We run UPET 0.3.1 with PET-OMat-S at several values of the pressure until the volume per atom of LuYGaN3 (Imm2) lies within 0.04 Å³ of 12.21 Å³. We restrict the calculations to the settings 0, 3, 6, 9 and 12 GPa, since the setup admits no others.

Starting at 12 GPa, we find 12.04 Å³. So far the value is too low. We know that pressure lowers the volume per atom. The next run therefore uses 6 GPa and returns 12.41 Å³. The last two runs define a line that meets the target at roughly 9.2 GPa. We take the nearest setting, 9 GPa, and get 12.22 Å³. The value falls within the tolerance. We stop the search.